13 crystals of space group I4mm are candidates. Target formation energy: −1.527 eV/atom, within 0.090 eV/atom. Each is calculated in turn with PBEsol in VASP.

Earlier calculations give the mean nearest-neighbour distance of each candidate:

| candidate | mean nearest-neighbour distance (Å) |
|---|---|
| Zr2VCN2 | 2.13 |
| CsFe2SiAs | 2.54 |
| NbSnPb2O6 | 2.07 |
| LaLuMgSe4 | 2.60 |
| LuMgAlO4 | 1.86 |
| SrPt2BiP | 2.65 |
| BaCuSnO4 | 2.11 |
| ZrIrSi3 | 2.43 |
| BaFe2BiP | 2.48 |
| K3NaBr2O | 2.60 |
| Zr3HfSi4Se4 | 2.66 |
| V3W2MoSi3 | 2.60 |
| LaScCoO4 | 1.99 |

The choice is guided by earlier results for crystals of space group I4mm: where the mean nearest-neighbour distance is larger, the formation energy is mostly higher.

Start with Zr3HfSi4Se4. Its formation energy is −1.153 eV/atom.

To bring the result down, CsFe2SiAs was tried, having a smaller mean nearest-neighbour distance of 2.54 Å. It gives −0.129 eV/atom.

Contrary to the guide, CsFe2SiAs is further off. Mean nearest-neighbour distance alone does not set the result. Continuing. To bring the result down, NbSnPb2O6 was tried, having a smaller mean nearest-neighbour distance of 2.07 Å. It gives −1.761 eV/atom.

The last two results, joined by a straight line, reach the target at a mean nearest-neighbour distance of approximately 2.14 Å. The next candidate is therefore Zr2VCN2 (2.13 Å), giving −1.277 eV/atom.

By a straight line through the last two points, the target lies near 2.10 Å in mean nearest-neighbour distance. BaCuSnO4 (2.11 Å) is nearest and gives −1.482 eV/atom.

That meets the target. The search ends with this crystal after five runs.